Target volume per atom of In3SbP2 (P3m1): determination of the biaxial strain in the (0001) plane

The biaxial strain in the (0001) plane is sought at which In3SbP2 (P3m1) has a volume per atom of 27.77 Å³ within 0.08 Å³. Each run is a PBEsol calculation in GPAW. The choice of setting is restricted to -2, -1, 0, +1 and +2 %.

Starting at 0 % gives 28.11 Å³. The value so far is too high. Since stretching a crystal usually gives it more volume, the next setting is −2 %, which gives 27.33 Å³. A linear estimate from the last two runs puts the target near −0.9 %. The closest setting available is −1 %, which gives 27.72 Å³. The target 27.77 Å³ is met within the tolerance, which ends the search after three runs.